Steering the lattice parameter a of TaN (WC type) with the pressure

Which pressure puts the lattice parameter a of TaN (WC type) at 2.910 Å, allowing 0.002 Å either way? Runs with PBEsol in the unnamed code provide the answer. The calculations could be run only at 0, 3, 6 and 12 GPa.

At 3 GPa, the first calculation yields 2.916 Å. A known effect guides the next step: pressure usually shortens the lattice parameters. The value so far is too high. So the search moves to 6 GPa. That run gives 2.907 Å. No setting hits the target. The results for 3 GPa and 6 GPa, two neighbouring settings, bracket 2.910 Å. Both miss by more than the tolerance. The nearest is 6 GPa, which gives 2.907 Å. Drawing a straight line between the two results puts the target at roughly 5.0 GPa.